Among 10 crystals of space group R3, we look for a formation energy of -0.617 eV/atom, with a tolerance of 0.100 eV/atom. The formation energy is calculated with r2SCAN in the unnamed plane-wave code, one crystal after another.

The volume per atom of each candidate is known from previous calculations and is given in the table.

| candidate | volume per atom (Å³) |
|---|---|
| Mg2HfTiO6 | 10.83 |
| ScAlIn2O6 | 11.32 |
| CuAgAu4Sn6 | 22.30 |
| Ti3Cu2P6TeO24 | 12.72 |
| HfTiAlCuO6 | 10.26 |
| MgSc2HfO6 | 11.58 |
| LiTi2BiO6 | 11.45 |
| TiZn2GeO6 | 9.85 |
| Si11Ge | 20.34 |
| SrCa2Ga3Ge3H3 | 18.05 |

Among crystals of space group R3, a larger volume per atom has in earlier results mostly gone with a higher formation energy, and we use this to pick the next candidate.

1. First we calculate ScAlIn2O6 and obtain -2.644 eV/atom.
2. Too low, so we pick a larger volume per atom. For Si11Ge, with 20.34 Å³, we get 0.016 eV/atom.
3. A linear estimate from the last two results places the target near a volume per atom of 18.19 Å³. The closest remaining candidate is SrCa2Ga3Ge3H3, with 18.05 Å³. It gives -0.547 eV/atom.

This crystal meets the target of -0.617 eV/atom, so the search stops after three runs.